### Finding a given electron affinity among films that contain oxygen

An electron affinity of 2.7 eV, within 0.1 eV, is sought among 12 films that contain oxygen. The electron affinity of each candidate is obtained separately from an r2SCAN calculation in VASP. Values of the band gap from earlier calculations are available for all candidates and are shown below.

```
candidate        crystal structure    film  band gap (eV)
ZrTiO4(001)                   P2_1  10.2 Å          3.007
TaNO(100)                   P2_1/c   4.9 Å          1.488
MgZn4O5(110)                I4/mmm   8.5 Å          1.682
BaMgC2O6(11-20)               R-3m   5.0 Å          4.688
ZrO2(110)                 I4_1/amd   4.2 Å          3.242
LiNbO3(001)                   C2/c  14.7 Å          3.174
PbSO3(010)                  P2_1/m   8.0 Å          2.913
SrCaTi2O6(100)               I-42m   5.4 Å          3.607
ScIn2Cu3O6(010)               C2/m   4.9 Å          0.921
SnO2(001)                    Fd-3m   6.7 Å          1.638
Al2O3(100)                    C2/m  17.2 Å          5.229
AgReO4(001)                 I4_1/a   8.5 Å          2.194
```

Earlier results for films that contain oxygen point to a tendency for the electron affinity to be smaller when the band gap is larger, and the search makes use of this. The search opens with TaNO(100), for which the result is 5.4 eV. The value is too high, which points to a larger band gap. The next choice, BaMgC2O6(11-20) at 4.688 eV, yields 2.1 eV. A straight line through the last two results puts the target at a band gap of about 4.106 eV. Of the candidates left, SrCaTi2O6(100) comes nearest, at 3.607 eV, and gives 2.2 eV. Since the result lies below the target, the next candidate should have a smaller band gap. The crystal LiNbO3(001), with 3.174 eV, gives 3.3 eV. By a linear estimate from the last two results, the target corresponds to a band gap near 3.410 eV. The closest remaining candidate is ZrO2(110) (3.242 eV), which yields 2.3 eV. After five runs, the closest result remains that of ZrO2(110), at 2.3 eV. The search rule and the values obtained so far indicate that the wanted crystal has a band gap between 3.174 eV and 3.242 eV, and as no untried candidate lies in that range, the search ends without a match.